## Finding the pressure that gives Sr2ZrTiO6 (I4/m) the wanted lattice parameter a

To find out at which pressure the lattice parameter a of Sr2ZrTiO6 (I4/m) equals 5.5692 Å within 0.0050 Å, a series of PET-OMAD-S runs was made in UPET 0.3.1. We only have calculations at 0, 2, 4, 6 and 8 GPa, so those are the settings to choose from.

The search begins at 0 GPa, with a result of 5.6082 Å. So far the result is too high. We know that pressure usually shortens the lattice parameters, so the search moves to 2 GPa. That run gives 5.5820 Å. The direction was right, the distance not yet. The next run, at 4 GPa, gives 5.5570 Å. The search ends without a match. The target of 5.5692 Å falls between the results for 2 GPa and 4 GPa, two neighbouring settings, and neither comes close enough. The nearest is 4 GPa at 5.5570 Å, and a linear estimate puts the target at about 3.0 GPa.